## On the pressure required for a prescribed mean nearest-neighbour distance of CdCoB2 (Amm2)

The aim is to identify the pressure for which CdCoB2 (Amm2) exhibits a mean nearest-neighbour distance of 1.988 Å within 0.001 Å. The calculations employ PET-MAD-S 1.6 as implemented in UPET 0.3.1. The available runs are restricted to settings of 0, 2.5, 5 and 7.5 GPa.

The first run, at 0 GPa, gives 2.009 Å. The current value is too high. As pressure usually brings the atoms closer together, the appropriate next setting is 5 GPa, for which the calculation returned 1.994 Å.

A linear estimate from the last two runs gives about 7.0 GPa. The nearest setting that can be used is 7.5 GPa, yielding 1.988 Å. This value lies within the tolerance, and the search therefore ends after three runs.